**Finding a target Young's modulus within crystals that contain aluminium**

Which of 16 crystals that contain aluminium has a Young's modulus of 85.2 GPa, within 5.0 GPa? The Young's modulus is calculated for one candidate at a time with SevenNet-l3i5 in SevenNet.

As a starting point, the table below gives the mean nearest-neighbour distance of each candidate, taken from earlier calculations.

```json
[
  {"candidate": "Al7Co4Rh (Pmmm)", "mean nearest-neighbour distance (Å)": 2.42},
  {"candidate": "AlGaCu2O4 (P2/m)", "mean nearest-neighbour distance (Å)": 1.90},
  {"candidate": "SrCa3Al6O13 (R3m)", "mean nearest-neighbour distance (Å)": 1.89},
  {"candidate": "Al2GaInSb2As2 (Pm)", "mean nearest-neighbour distance (Å)": 2.57},
  {"candidate": "V12AlSn3 (Fm-3)", "mean nearest-neighbour distance (Å)": 2.49},
  {"candidate": "AlGa5AsN5 (Cm)", "mean nearest-neighbour distance (Å)": 1.99},
  {"candidate": "HfNbAlC (P-6m2)", "mean nearest-neighbour distance (Å)": 2.40},
  {"candidate": "AlIn3N4 (P-43m)", "mean nearest-neighbour distance (Å)": 2.02},
  {"candidate": "Al2InP3 (P3m1)", "mean nearest-neighbour distance (Å)": 2.41},
  {"candidate": "AlGa2InSb2As2 (Cm)", "mean nearest-neighbour distance (Å)": 2.57},
  {"candidate": "TaNbAl2O8 (Cm)", "mean nearest-neighbour distance (Å)": 1.88},
  {"candidate": "Ti2TaAl3 (P4/mmm)", "mean nearest-neighbour distance (Å)": 2.84},
  {"candidate": "Al5GaAs5P (P3m1)", "mean nearest-neighbour distance (Å)": 2.62},
  {"candidate": "AlIn3Bi2P2 (R3m)", "mean nearest-neighbour distance (Å)": 2.69},
  {"candidate": "Al2GaB3N6 (P3m1)", "mean nearest-neighbour distance (Å)": 1.67},
  {"candidate": "Al2GaIn5Sb5P3 (Pm)", "mean nearest-neighbour distance (Å)": 2.60}
]
```

In crystals that contain aluminium, as earlier results show, those with a larger mean nearest-neighbour distance mostly have a lower Young's modulus. The search is directed accordingly. A first calculation for Al2InP3 yields 93.6 GPa. Because this is too high, the search moves to Al7Co4Rh, a crystal with a larger mean nearest-neighbour distance of 2.42 Å. Its result is 167.6 GPa. With Al7Co4Rh, the value moves away from the target rather than toward it, showing that the mean nearest-neighbour distance is not the only factor. The search goes on. With the result above the target, we continue with Ti2TaAl3, whose mean nearest-neighbour distance is larger at 2.84 Å. It gives 85.3 GPa. The search thus ends with this crystal, which meets the target within the tolerance.